# Finding the strain along [111] under uniaxial stress that gives C (diamond) a chosen density

At what strain along [111] under uniaxial stress does the density of C (diamond) come to 3.575 g/cm³, within 0.008 g/cm³? I answered this with PBEsol calculations in Quantum ESPRESSO. For this part of the report, the only settings that could be modelled were -2.4, -1.2, 0, +1.2 and +2.4 %.

I started at 0 %, which gives 3.555 g/cm³. It is known that stretching a crystal usually lowers its density. As the result up to this point was too low, this pointed towards -1.2 %, which gave 3.594 g/cm³. Although 3.575 g/cm³ falls between the results for the adjacent settings -1.2 % and 0 %, neither result is within the tolerance, so no suitable setting was found. The best available is -1.2 %, which gives 3.594 g/cm³. A linear estimate between the two places the target at about -0.6 %.